Locating the share of Cu replaced by Au that yields a desired lattice parameter c for CuCl2 (C2/m)

We determine the share of Cu replaced by Au at which CuCl2 (C2/m) attains a lattice parameter c of 6.538 Å to within 0.009 Å, using PBE+D3(BJ) in VASP 6.6.1. Only the settings 0, 8.33, 16.67 and 25 % are admissible for the calculations.

Starting from 25 %, the calculation gives 6.723 Å. The first run used a setting at one end of the available range and gave a value above the target, so only settings on one side remain. The next run, at 8.33 %, gives 6.618 Å. The result moved toward the target without reaching it. A run further on, at 0 %, returns 6.537 Å. The search is complete after three runs, since this value matches the target within the tolerance.